Screening crystals that contain nitrogen for a target band gap

Among 12 crystals that contain nitrogen, which one has a band gap equal to 2.542 eV, to within 0.100 eV? We answer this by calculating the band gap of candidates in turn, using G0W0@PBEsol in VASP 6.6.1. All geometries were taken from earlier relaxations with PBE. The table lists the candidates together with their mean atomic masses, which are already known.

\begin{tabular}{lrr}
\hline
candidate & structure & mean atomic mass (u) \\
\hline
HfGeN2 & R-3m & 70 \\
Ti2N2O & Cmc2\_1 & 28 \\
AlGa2B3N6 & P3m1 & 24 \\
YAlN2 & P4/mmm & 36 \\
YScAlGaN4 & P2/m & 36 \\
ScBN2 & P3m1 & 21 \\
Ca2NF & P-3m1 & 28 \\
Ca2ZnN2 & I4/mmm & 35 \\
Y2ScAlN4 & I4/mmm & 38 \\
YAl3N4 & P3m1 & 28 \\
AlGa2N3 & P-3m1 & 35 \\
Al2BN3 & Cmc2\_1 & 18 \\
\hline
\end{tabular}

Previous results for crystals that contain nitrogen suggest that a higher mean atomic mass generally accompanies a smaller band gap. The choice of candidate is guided by this.

Starting with YAl3N4, the calculation gives 3.321 eV. That is too high, so we turn to a crystal with a higher mean atomic mass: AlGa2N3, whose mean atomic mass is 35 u. It gives 2.479 eV. That matches the target of 2.542 eV, so this crystal is the one sought.